Using WC in SIESTA 5.4.2, I calculate the electron affinity of one candidate at a time, looking among 10 films with (11-20) faces for a value of 2.374 eV within 0.080 eV. The geometries come from an earlier relaxation with PBE. The table below lists the band gap of every candidate, taken from earlier calculations.

```
candidate,crystal structure,film,band gap (eV)
Mg3ZnO4(11-20),P3m1,8.2 Å,2.353
GaAlP2(11-20),R3m,11.7 Å,1.122
Zn5Te3Se2(11-20),R3m,8.5 Å,1.903
Sn2Pb3SeS4(11-20),R3m,6.4 Å,0.545
YAlO3(11-20),R-3c,8.0 Å,3.903
CdZnS2(11-20),R3m,4.0 Å,2.693
BN(11-20),wurtzite,8.9 Å,3.798
Ga2AsP(11-20),R3m,6.0 Å,0.381
SiC(11-20),wurtzite,"9.3 Å, H-capped",2.761
In2CO(11-20),R3m,3.7 Å,0.452
```

Guide for the choice: in earlier results for films with (11-20) faces, crystals with a larger band gap have mostly had a smaller electron affinity.

The first candidate is Ga2AsP(11-20), and its electron affinity comes out as 4.801 eV. Too high. I pick YAlO3(11-20), with a larger band gap of 3.903 eV, and get 2.438 eV. This is the crystal I was looking for, so the search ends here.